Our aim was to locate the share of Se replaced by Te at which NbSeS (single layer) has a mean nearest-neighbour distance of 2.54 Å, allowing a deviation of 0.01 Å, and we did this through a series of r2SCAN calculations in the unnamed code. Our runs are restricted to 0, 33.3, 66.7 and 100 %, which means any answer must come from among these points.

The search opened with a run at 66.7 %, which gave 2.56 Å. That was higher than wanted, but one run could not show which way to go, so we probed at 33.3 % as well and found 2.54 Å. Since this is within the tolerance, the search was complete.